This search uses PBEsol in VASP to find out at which pressure the lattice parameter c of W3MoO12 (Cm) comes to 3.857 Å, within 0.004 Å. Runs can be done only at 0, 2.5, 5 and 10 GPa, and at no other settings.

We start at 0 GPa, which gives 3.877 Å. So far the result is too high, and pressure usually shortens the lattice parameters. That points to 2.5 GPa, and the run there gives 3.855 Å. This result is within tolerance, and the search is done. Interpolated between the runs, the precise target of 3.857 Å corresponds to about 2.27 GPa.